## Finding the biaxial strain in the (11-20) plane that gives Zr2SN2 (P-3m1) a chosen strain normal to the plane

The aim is to find the biaxial strain in the (11-20) plane that gives Zr2SN2 (P-3m1) a strain normal to the plane of -1.9 %, to within 0.2 %. Runs with PBEsol in VASP 6.6.1 settle the question. Runs are available only at the following settings: -2.4, -1.2, +1.2 and +2.4 %.

Starting at +1.2 %, the calculation gives -1.0 %. So far the result is too high. It is known that a crystal that is stretched in a plane usually gets thinner across it, which points the search toward +2.4 %. That run gives -1.9 %. That falls within the tolerance, which completes the search in two runs.